**Which of the crystals that contain indium reaches the wanted band gap**

We searched 11 crystals that contain indium for one with a band gap of 3.72 eV, to within 0.10 eV. Candidates were calculated one after the other with revTPSS in VASP 6.6.1. We did not relax the structures again. They had already been relaxed with PBEsol.

For all candidates, the mean atomic mass is already known. The values are given in the following table.

| candidate | mean atomic mass (u) |
|---|---|
| CeIn3Cd2Rh (P-4m2) | 116 |
| GaIn3O6 (R3) | 51 |
| GaIn3AsP3 (Pmm2) | 73 |
| ScInO3 (R3c) | 42 |
| LuInAg2 (Heusler) | 126 |
| Al3In2Sb5 (R3m) | 92 |
| Ga4InAs2P3 (Cm) | 64 |
| LuInAu2 (Heusler) | 171 |
| AlIn3N4 (R-3m) | 53 |
| YHf2InO7 (C2) | 61 |
| Sc2GaInO6 (R-3) | 37 |

For crystals that contain indium, earlier results indicate that the band gap is mostly smaller where the mean atomic mass is higher. The choice of candidates follows this trend.

For the first candidate, GaIn3O6, the calculation yields a band gap of 1.42 eV. Since the result is too low, we moved to a lower mean atomic mass and calculated Sc2GaInO6 (37 u), obtaining 3.74 eV. This crystal therefore meets the requirement, and no further candidates need to be calculated.